### Finding the biaxial strain in the (001) plane at which Ge7Sn (Pmm2) attains a chosen density

The aim here is to find at which biaxial strain in the (001) plane the density of Ge7Sn (Pmm2) comes to 5.012 g/cm³, within 0.010 g/cm³. I answer this with PBE calculations in GPAW 26.7.0. Calculations can be carried out only at the following settings: -1.6, -0.8, 0, +0.8 and +1.6 %.

I started the search at −1.6 %, which gave 5.250 g/cm³. The value obtained so far was too high. Since stretching a crystal usually lowers its density, I chose −0.8 % as the next setting, which gave 5.192 g/cm³. A linear estimate from the last two runs places the target near +1.68 %. I therefore ran at +1.6 %, the closest setting available, and obtained 5.008 g/cm³. With this value inside the tolerance, I stopped the search after three runs in total.